# Biaxial strain in the (11-20) plane and the density of Ga3InP4 (R3m)

PBEsol calculations in VASP 6.6.1 locate the biaxial strain in the (11-20) plane that gives Ga3InP4 (R3m) a density of 4.25 g/cm³, within 0.01 g/cm³. The available runs cover 0, +0.8, +1.6 and +2.4 % and no settings in between.

We start at 0 % and obtain 4.35 g/cm³. The current result is too high, and stretching a crystal usually lowers its density. The search therefore tries +0.8 % next and obtains 4.30 g/cm³. From the last two runs, a linear estimate gives about +1.60 %. The closest setting is +1.6 %, and it gives 4.25 g/cm³. The result lies within the tolerance, which ends the search after three runs.